The task is to find the strain along [0001] under uniaxial stress at which HfTa3C2N2 (P3m1) has a density of 13.753 g/cm³, to within 0.007 g/cm³. Calculations with PBE, run in VASP, are used for this. Calculations are available only at the following settings: -2.4, -1.6, -0.8 and 0 %.

At 0 %, the starting point, the result is 13.712 g/cm³. Result so far: too low. Physical basis for the next step: stretching a crystal usually lowers its density. Next setting: -1.6 %, giving 13.799 g/cm³. The last two results, joined by a straight line, meet the target at about -0.75 %. At -0.8 %, the available setting closest to this, the result is 13.752 g/cm³. The result lies within the tolerance of the target value, and the search stops after three runs.

The table below lists all runs described above, in the order in which they were made.

```
strain (%)  density (g/cm³)
0                    13.712
-1.6                 13.799
-0.8                 13.752
```